Choice of the biaxial strain in the (010) plane for a wanted strain normal to the plane in SiGe7 (Cm)

The strain normal to the plane of SiGe7 (Cm) is to be brought to 0.855 %, within 0.080 %. The required biaxial strain in the (010) plane is found by runs with r2SCAN, done in VASP. Runs are possible only at -2, -1, +1 and +2 %.

The search is started at +1 %. The result is −0.356 %. −1 % is chosen next. The reason is that the current value is too low and a crystal that is stretched in a plane usually gets thinner across it. The run at −1 % gives 0.423 %. A straight line through the last two results points to about −2.1 %. The closest available setting, −2 %, gives 0.905 %. With this, the tolerance is met after three runs. No further runs are made.